Finding a target ionisation energy among films that contain titanium

To find a crystal with an ionisation energy of 6.03 eV, within 0.10 eV, candidates from a set of 9 films that contain titanium are calculated one by one. The calculations use LDA in SIESTA. All crystal structures in this set come from an earlier relaxation with PBEsol. Previous calculations provide the band gap of each candidate. They are summarised in the table below.

```
candidate,crystal structure,film,band gap (eV)
TiZnO3(0001),R-3,18.4 Å,3.1
HfTiSe4(110),I4_1/amd,12.5 Å,0.7
HfTiC2(10-10),R-3m,3.6 Å,0.4
ZrTiO4(001),C2/m,14.4 Å,2.5
TiPdSi2(010),Pmc2_1,4.8 Å,0.2
TiSiC2(11-20),R3m,9.5 Å,0.7
HfTiO4(001),P2_1,15.1 Å,2.5
TiGeO4(010),Cmmm,12.9 Å,1.2
BaTiAg2Se4(001),I222,4.2 Å,1.5
```

Earlier results for films that contain titanium show that those with a larger band gap mostly have a higher ionisation energy. This guides the choice of candidates. The search begins with TiPdSi2(010), which gives 4.78 eV. That is below the target. The next candidate therefore has a larger band gap: TiGeO4(010), at 1.2 eV, which gives 7.94 eV. Too high, so the next choice is HfTiC2(10-10), whose band gap is smaller (0.4 eV). The result is 3.94 eV. To bring the result up, the search picks a crystal with a larger band gap: HfTiSe4(110) (0.7 eV). It gives 6.06 eV. The search stops here, since this crystal is the one that was looked for.